Our task is to find the biaxial strain in its plane that brings the electron affinity of ZnCdCl4 (single layer) to 4.212 eV, within 0.020 eV. Each trial is a calculation with PBE, run in GPAW 26.7.0. Not every setting can be computed. The runs are limited to 0, +1.2, +2.4 and +3.6 %.

We start at 0 %. The result is 3.885 eV. The opening run, at one extreme of the settings, fell short of the target. Because of this, only settings on one side are left. We try +1.2 % next and obtain 3.988 eV.

A linear estimate from the last two runs puts the target at about +3.8 %. The closest setting we can use is +3.6 %, and it gives 4.203 eV. This is within the tolerance of the target, so the search ends after three runs.